This section identifies a crystal among 15 crystals that contain sulfur whose minimum direct gap equals 2.3 eV within 0.1 eV. Each candidate is calculated in turn with PBE in Elk. The crystal structures come from a prior relaxation with PBEsol.

The following table gives the known mean atomic mass of each candidate.

```
candidate          mean atomic mass (u)
BaPbS2 (R-3m)                    102.16
Rb2Pd3S4 (Fmmm)                   68.72
ZnS (P6_3mc)                      48.72
Na3PS4 (I-43m)                    28.52
Ge2SnS3 (P3m1)                    60.02
GeS (R3m)                         52.34
Pb4Se3S (P4/mmm)                 137.22
Cd3HgSe2S2 (Pmm2)                 94.99
MgZnCdS3 (P3m1)                   49.71
MgS (P6_3mc)                      28.18
SrS (rock salt)                   59.84
Zn3PbS4 (P3m1)                    66.45
NbCu3S4 (P-43m)                   51.47
Te8S (C2)                        116.98
NaAlS2 (I4_1/amd)                 28.52
```

The choice of candidates follows a trend seen in earlier results for crystals that contain sulfur. In these, a higher mean atomic mass usually comes with a smaller minimum direct gap.

We start with Te8S and obtain a minimum direct gap of 0.2 eV. The result lies below the target, which points to GeS with its lower mean atomic mass of 52.34 u. It yields 0.3 eV. To bring the value up, we move to MgS, which has a lower mean atomic mass (28.18 u). Its result is 3.5 eV. This is too high, so we turn to a crystal with a higher mean atomic mass: NbCu3S4, with a mean atomic mass of 51.47 u, gives 2.1 eV. A straight line through the last two results puts the target at a mean atomic mass of about 48.14 u. Of the remaining candidates, ZnS comes closest (48.72 u) and gives 2.3 eV. This crystal is therefore the one we look for, and the search ends.